## The in-plane stress of ZrMoC2 (P4/mmm) as a function of biaxial strain in the (001) plane

Calculations with r2SCAN, run in VASP, were set up to find the biaxial strain in the (001) plane at which the in-plane stress of ZrMoC2 (P4/mmm) reached 9.29 GPa, give or take 1.00 GPa. Only a fixed set of settings was available for the simulations: -1.5, -0.75, +0.75 and +1.5 %.

At -0.75 %, the starting point, the result was -5.10 GPa. The value so far was too low. Since more stretching needs more tensile stress, the next run used +0.75 %, which gave 4.74 GPa. A straight line through the last two runs reached the target at about +1.44 %. The nearest available setting was +1.5 %, which gave 9.09 GPa. That was close enough to 9.29 GPa, and the search ended after three runs.